Problem: at which pressure does the density of Sn2SeS3 (P3m1) reach 4.843 g/cm³, within 0.020 g/cm³? Calculations with optB88-vdW in CP2K 2026.2 answer this. Only the following settings are available: 0, 1, 2 and 4 GPa.

Run one is made at 0 GPa and gives 4.649 g/cm³. Here the value is too low. It is known that pressure raises the density, so 1 GPa is chosen next. The run gives 4.797 g/cm³. The value moved toward the target without reaching it. Going further, to 2 GPa, gives 4.917 g/cm³. Between the neighbouring settings 1 GPa and 2 GPa the result passes the target of 4.843 g/cm³, yet both miss the tolerance. So the search ends without a match. 1 GPa comes closest with 4.797 g/cm³, and a straight line between the two points gives about 1.4 GPa for the target.